This section searches 13 crystals of two elements for a Debye temperature of 382 K ± 10 K. Calculations use LDA in the unnamed plane-wave code, one candidate at a time.

Known values of mean atomic mass for all candidates:

```
candidate     structure  mean atomic mass (u)
Al3Cd             P-6m2                  48.3
ZnTe        zinc blende                  96.5
WMo                Cmme                 139.9
GaAs           wurtzite                  72.3
PbS           rock salt                 119.6
SnTe                R3m                 123.2
MgO            wurtzite                  20.2
MoSi2            P6_222                  50.7
MnMo          CsCl type                  75.4
GeTe          rock salt                 100.1
TiNi5             F-43m                  56.9
Zn2Si      antifluorite                  52.9
HgTe        zinc blende                 164.1
```

The choice of the next candidate follows a trend seen in earlier results for crystals of two elements: a higher mean atomic mass mostly comes with a lower Debye temperature.

The search starts with HgTe, which gives 140 K. Below target. A candidate with a lower mean atomic mass is taken: ZnTe, mean atomic mass = 96.5 u, giving 233 K. The result falls short of the target. The next choice, TiNi5, has a lower mean atomic mass of 56.9 u and gives 542 K. A straight line through the last two results puts the target at a mean atomic mass of about 77.4 u. Of the candidates left, MnMo comes nearest, at 75.4 u, and it gives 380 K. The crystal sought has been found, after four runs.